## Screening crystals that contain selenium for a target elastic constant C12

Aim: among 13 crystals that contain selenium, find one with an elastic constant C12 of 42.13 GPa, within 2.00 GPa. Candidates are calculated one by one with r2SCAN in the unnamed code. Volume per atom of each candidate, from earlier calculations:

| candidate | volume per atom (Å³) |
|---|---|
| PdSe2 (Pa-3) | 20.210 |
| ZnCd3Se4 (P-43m) | 27.203 |
| ZnAlSbSe (R3m) | 26.236 |
| ZnSe (R3m) | 22.747 |
| ZnAlGaSe4 (I-4) | 24.211 |
| SnPb2Se3 (P-3m1) | 28.770 |
| Cu2HgSiSe4 (I-42m) | 22.516 |
| Cs2SeBr6 (Fm-3m) | 35.791 |
| NaSbSe2 (R-3m) | 25.839 |
| CdHg2Se3 (P3m1) | 29.324 |
| ZnHgSe2 (P6_3mc) | 25.962 |
| Ba2AlOsSe6 (Fm-3m) | 25.189 |
| LiIn2BiSe2 (I-4m2) | 30.061 |

Among crystals that contain selenium, those with a larger volume per atom have mostly had a lower elastic constant C12 in earlier results. The choice follows this trend.

First candidate: Cs2SeBr6, with an elastic constant C12 of 8.34 GPa.

A smaller volume per atom should raise the result. Candidate CdHg2Se3 (29.324 Å³) gives 41.49 GPa.

This crystal is the one sought. Search complete.